# Finding the biaxial strain in the (100) plane at which BaB2S4 (Cc) reaches a set mean nearest-neighbour distance

Goal: a mean nearest-neighbour distance of 2.022 Å for BaB2S4 (Cc), within 0.001 Å, by adjusting the biaxial strain in the (100) plane. All runs use PBEsol in Quantum ESPRESSO. The workflow only runs at a fixed set of settings, so I can choose among -1.2, 0, +1.2 and +2.4 % and no other values.

My first run is at 0 % and gives 2.028 Å. The value so far is too high. Since stretching a crystal usually moves its atoms apart, I moved to -1.2 %, which gave 2.022 Å. The value is within the tolerance, which completes the search in two runs.